# A target maximum atomic spin moment among crystals that contain hafnium

The question: which of 15 crystals that contain hafnium has a maximum atomic spin moment of 1.08 μB, within 0.02 μB? We calculate the maximum atomic spin moment with rev-vdW-DF2 in VASP 6.6.1, one candidate at a time.

The table lists the volume per atom of each candidate, as known from earlier calculations.

| candidate | structure | volume per atom (Å³) |
|---|---|---|
| HfReTe4 | P3m1 | 27.8 |
| HfVSe2S2 | P-3m1 | 21.0 |
| Hf2VTe2S4 | C2/m | 24.3 |
| HfVTe4 | P2/m | 27.4 |
| HfVTe2S2 | P2/m | 23.3 |
| HfVPtSe6 | P3m1 | 22.2 |
| Hf2VSe6 | P-3m1 | 23.2 |
| Zr2HfVTe8 | P3m1 | 28.4 |
| HfVCo2 | P4/mmm | 13.7 |
| Zr2HfVSe8 | P2/m | 23.7 |
| ZrHfVS6 | P3m1 | 20.5 |
| HfTiVTe2S4 | Cm | 22.3 |
| HfNbCr2N2 | P4mm | 11.5 |
| HfVS4 | P-3m1 | 19.6 |
| HfVSe3S | P3m1 | 21.7 |

Earlier results for crystals that contain hafnium show that those with a larger volume per atom mostly have a larger maximum atomic spin moment. We use this to guide the choice.

1. Starting with Zr2HfVTe8, we get 1.46 μB.
2. That is too high, so next we take a crystal with a smaller volume per atom: HfVTe2S2, whose volume per atom is 23.3 Å³. It gives 1.23 μB.
3. By a linear estimate, the target should sit at a volume per atom near 20.0 Å³. So we try HfVS4, whose volume per atom of 19.6 Å³ is closest, and obtain 1.08 μB.

That matches 1.08 μB within the tolerance, so this crystal is our answer.